# Determination of the share of Te replaced by Se at which InSbTe3 (single layer) attains a given lattice parameter b

The lattice parameter b of InSbTe3 (single layer) is to be brought to 7.2670 Å, with a tolerance of 0.0200 Å, by varying the share of Te replaced by Se. All values are obtained from PBEsol calculations in GPAW. It is assumed that runs are possible at 0, 16.7, 66.7, 83.3 and 100 % and at no other settings.

A first run is made at 0 %, and a value of 7.3134 Å is obtained. A result that is too high was obtained at the extreme setting used first. Hence only the settings on the remaining side need be considered. With 16.7 %, the value 7.2544 Å is found. Since this lies within the tolerance, no further run is needed. From interpolation between the runs, the setting for exactly 7.2670 Å is estimated to be about 13.1 %.